The question here is which of 12 crystals of four elements has a volume per atom of 24.8 Å³ to within 0.5 Å³. We calculate the volume per atom candidate by candidate with PBEsol, using VASP.

Below, the candidates are listed together with their known mean atomic mass.

| candidate | structure | mean atomic mass (u) |
|---|---|---|
| In5Sb3PN | R3m | 98.4 |
| ZrSi5Ge3C3 | Pm | 40.5 |
| CsLiTa2O6 | P4/mmm | 59.8 |
| Na2MoSnO6 | R-3 | 35.7 |
| MgCd2AsP | P3m1 | 71.0 |
| ScInTe2H2 | Pmm2 | 69.5 |
| Ti2NbSiC4 | P3m1 | 33.1 |
| RbAlC2O6 | R-3 | 23.2 |
| Be2SiSnAs4 | I-4 | 58.1 |
| Ta2Nb2SiN2 | I-4m2 | 86.3 |
| Bi2P2Te2S | P2/m | 109.6 |
| Ag6BiSbO8 | P2 | 69.1 |

Earlier results for crystals of four elements show that those with a higher mean atomic mass mostly have a larger volume per atom, and we use this to guide the choice among them.

The first candidate is Ta2Nb2SiN2, with a volume per atom of 13.7 Å³. Since the value is too low, the next candidate should have a higher mean atomic mass. We chose Bi2P2Te2S, with 109.6 u, and found 25.1 Å³. This meets the target of 24.8 Å³ within the tolerance, so the search ends with this crystal.